This section shows how to search a set of 12 crystals that contain phosphorus for a minimum direct gap of 7.71 eV, within 0.07 eV. The minimum direct gap of each candidate is calculated in turn with HSE06@PBE in GPAW. The crystal structures used here had previously been relaxed with PBEsol. The table below gives the mean atomic mass of each candidate, which is known in advance.

| candidate | mean atomic mass (u) |
|---|---|
| AlGa3P4 (Cm) | 45.0 |
| Al3In3As4P2 (Cm) | 65.6 |
| NaLaCd4P4 (P2/m) | 73.5 |
| B3PN2 (I-4m2) | 15.2 |
| Al3As2P (I-4m2) | 43.6 |
| CaPCN (R3m) | 24.3 |
| Al5InP6 (Pmm2) | 36.3 |
| NaZnP (P4/nmm) | 39.8 |
| Na4HgP2 (R-3m) | 50.6 |
| BPO4 (P1) | 17.6 |
| Ga4SbAsP2 (Cm) | 67.2 |
| In3AsP2 (Cc) | 80.2 |

To choose among the candidates, we can draw on earlier results for crystals that contain phosphorus. In these, crystals with a higher mean atomic mass mostly have a smaller minimum direct gap.

Our starting candidate is Na4HgP2, whose minimum direct gap is found to be 1.80 eV. The result falls short of the target. Following the rule of thumb, we move to a lower mean atomic mass and calculate BPO4, whose mean atomic mass is 17.6 u. The result is 7.72 eV. This crystal meets the target within the tolerance, which concludes the search.